At which pressure does BaClF (P4/nmm) have a linear thermal expansion coefficient at 300 K of 22.5 ×10⁻⁶/K, within 0.4 ×10⁻⁶/K? We answer this question with PET-OMAD-S calculations in UPET. For this question, the available settings are 0, 1.5, 3 and 6 GPa, and we cannot compute any values in between.

The search starts at 0 GPa, where the result is 23.2 ×10⁻⁶/K.

I start at one end of the range, and the result is too high. This leaves settings on one side only. With 1.5 GPa, the value becomes 22.2 ×10⁻⁶/K.

The result falls within the tolerance, so no further run is needed.